# Tuning Cd3SeS2 (C2/m) to a target volume per atom by way of the biaxial strain in the (001) plane

For Cd3SeS2 (C2/m), the biaxial strain in the (001) plane is varied until the volume per atom is 20.81 Å³ within 0.04 Å³. Each run is a PET-MAD-S 1.6 calculation in UPET 0.3.1. Calculations are available at -3.6, -2.4, -1.2 and 0 % and at no other settings.

Starting at 0 %: 21.10 Å³.
Next run: −1.2 %, chosen because the value is too high and stretching a crystal usually gives it more volume. It gives 20.81 Å³.
Close enough to 20.81 Å³, and the search stops here.